At which shear strain between [1-100] and [11-20] does the mean nearest-neighbour distance of WC (WC type) come to 2.1921 Å, within 0.0008 Å? We answered this with r2SCAN calculations in VASP. Only 0, +1.2, +2.4 and +3.6 % are available as settings for the runs.

The run at 0 % gives 2.2031 Å. An extreme setting was tried first. It gave a value that was too high, which left settings on one side only. The second run, with +1.2 %, gave 2.1986 Å. The linear estimate is +2.9 %. The nearest setting we can use is +2.4 %. It gives 2.1944 Å. A straight line through the last two runs points to about +3.1 %. The run at +3.6 %, the nearest setting, gives 2.1904 Å. No available setting reaches 2.1921 Å within the tolerance. The two neighbouring settings +2.4 % and +3.6 % give results on either side of it. Of these, +3.6 % is closer, with 2.1904 Å. Linear interpolation places the target at about +3.1 %.